This search looks among 17 crystals of four elements for one whose minimum direct gap is 2.330 eV within 0.100 eV, calculating candidates one by one with PBEsol in VASP. For each candidate, the formation energy has already been calculated, and these values are collected in the following table.

| candidate | formation energy (eV/atom) |
|---|---|
| MgPb2SeS2 (I4/mmm) | -0.77 |
| Al3Ga4BiAs6 (I-4m2) | -0.26 |
| Pb6TeSe2S3 (C2/m) | -0.50 |
| Sr2Mg3As2O2 (I4/mmm) | -1.73 |
| Al3Ga5As4P4 (R3m) | -0.41 |
| Ba2BiSbO6 (R-3) | -2.14 |
| Ca2ZrHfO6 (P4/mmm) | -3.29 |
| NaLiTa2O6 (Pmm2) | -2.71 |
| LaScAl2O6 (P4/mmm) | -3.21 |
| MgZnCd2O4 (R3m) | -1.51 |
| NaLa2TaO6 (P2_1/c) | -3.17 |
| Cs2ScAgCl6 (P-3m1) | -1.85 |
| Ca4SbPO (I4mm) | -1.70 |
| ZnCd4Te4Se (R3m) | -0.40 |
| Mg2TiSnO6 (Pmm2) | -2.33 |
| Al2In4As3P3 (Pmm2) | -0.28 |
| Cs4GePb3Br12 (Im-3m) | -1.36 |

Since earlier results for crystals of four elements show a higher formation energy mostly accompanying a smaller minimum direct gap, the search among them relied on this tendency.

The first calculation, for Sr2Mg3As2O2, yields 1.287 eV. To raise the result, we choose a crystal with a lower formation energy, NaLiTa2O6 at -2.71 eV/atom, which gives 2.271 eV. This is the crystal that was sought, and the search ends here.